**Locating the biaxial strain in the (0001) plane at which CdZnS2 (P3m1) reaches the wanted volume per atom**

At which biaxial strain in the (0001) plane does the volume per atom of CdZnS2 (P3m1) come to 22.734 Å³, within 0.060 Å³? We answer this with Stillinger-Weber runs in LAMMPS. We can run the calculations only at -2, -1, 0, +1 and +2 %.

We begin with 0 %, which yields 22.148 Å³. The current value is too low. Because stretching a crystal usually gives it more volume, the search continues with +1 % and gets 22.428 Å³. We fit a straight line to the last two runs, which hits the target near +2.1 %. The run at +2 %, closest to that, gives 22.700 Å³. This is within the tolerance, so the search stops here.